Searching crystals that contain copper for a target bulk modulus

The aim is to find, among 12 crystals that contain copper, a crystal whose bulk modulus is 153 GPa within 5 GPa. Each candidate is calculated in turn with PET-OMat-S in UPET. Earlier calculations supply the formation energy for all candidates, which are listed here.

| candidate | structure | formation energy (eV/atom) |
|---|---|---|
| InCuSe2 | R3m | -0.393 |
| Ti2NiCu | P4/nmm | -0.245 |
| BaGa4Cu3 | P4/mmm | -0.188 |
| AlCo2Cu2 | Imm2 | -0.087 |
| Cu2PdSn | Pmn2_1 | -0.209 |
| AlNiCu2 | Cmmm | -0.173 |
| Al3InCu2Au2Te8 | C2 | -0.302 |
| Nb2CuRu | P4mm | -0.019 |
| Mg3Cu3SeS5 | P3m1 | -0.720 |
| Al4NiCu2Ir | Pmmm | -0.501 |
| Co2NiCu11Pt2 | I4/mmm | 0.017 |
| MnCuPt | P3m1 | -0.053 |

Earlier results for crystals that contain copper show that those with a higher formation energy mostly have a higher bulk modulus, and this guides the choice. The first candidate is Ti2NiCu, and its bulk modulus comes out as 137 GPa. That lies below the target. Choosing a higher formation energy leads to AlNiCu2, at -0.173 eV/atom, which gives 142 GPa. By a straight line through the last two results, the target lies at a formation energy of roughly -0.015 eV/atom. Next is Nb2CuRu (-0.019 eV/atom), with a result of 192 GPa. Too high, so the search moves to a lower formation energy. AlCo2Cu2, at -0.087 eV/atom, gives 154 GPa. It is therefore the crystal that was sought, and no further candidates need checking.